This workflow looks for the pressure that brings the lattice parameter a of VCuCl2F (P2/m) to 7.91 Å, allowing a deviation of 0.01 Å, and answers the question with r2SCAN calculations in VASP. Runs are possible only at the following settings: 0, 1.5, 3, 4.5 and 6 GPa.

A first calculation at 0 GPa yields 8.00 Å. The value obtained so far is too high. Because pressure usually shortens the lattice parameters, the search moves to 1.5 GPa, which gives 7.96 Å.

Drawing a straight line through the two most recent results puts the target near 3.4 GPa, so the next run uses the closest available setting, 3 GPa, and obtains 7.92 Å. With this, the target of 7.91 Å is met within the tolerance, and no further runs are needed.